**Finding a crystal with a target density among crystals that contain nitrogen**

The task is to find which of 14 crystals that contain nitrogen reaches a density of 17.192 g/cm³ ±0.200 g/cm³. Candidates are run one by one with r2SCAN in the unnamed code.

Known mean atomic mass of each candidate:

| candidate | structure | mean atomic mass (u) |
|---|---|---|
| YScGa6N8 | C2/m | 41.52 |
| AlIn3Sb3N | P3m1 | 93.84 |
| Zr2NbAl3N6 | P3m1 | 36.70 |
| ZnGeN2 | P3m1 | 41.51 |
| ZrHfTi4N6 | C2/m | 45.44 |
| YSc4BN6 | P3m1 | 30.30 |
| Ti4BN3 | Pm-3m | 30.54 |
| CaHfN2 | I4_1/amd | 61.65 |
| HfNbCN | P2_1/m | 74.35 |
| CrRu3N4 | P-6m2 | 51.40 |
| W2N | P-31m | 127.23 |
| GaInN2 | P3m1 | 53.14 |
| YGaN2 | P4/mmm | 46.66 |
| NbN | zinc blende | 53.46 |

Among crystals that contain nitrogen, those with a higher mean atomic mass have mostly had a higher density in earlier results. That guides which candidate to try.

First up: NbN, giving 6.624 g/cm³. Too low. A higher mean atomic mass should help, so the next candidate is W2N, with a mean atomic mass of 127.23 u. It gives 17.238 g/cm³. It matches 17.192 g/cm³, which ends the search after two runs.